Setting the volume per atom of WS2 (P6_3/mmc) by adjusting the biaxial strain in the (0001) plane

Here the goal is a volume per atom of 18.3 Å³ for WS2 (P6_3/mmc), within 0.1 Å³, and the setting to vary is biaxial strain in the (0001) plane. All runs use PET-OMat-S+D3(BJ) in UPET. Settings other than 0, +1.2, +2.4 and +3.6 % could not be run, so only those values are covered.

Starting at +1.2 %, the result is 18.0 Å³.

Here the physics helps: stretching a crystal usually gives it more volume. With the current value too low, the search moves to +3.6 %, giving 18.6 Å³.

The last two results, joined by a straight line, hit the target at roughly +2.4 %. So next is +2.4 %, giving 18.3 Å³.

So +2.4 % does it, giving 18.3 Å³, within range of 18.3 Å³, after three runs.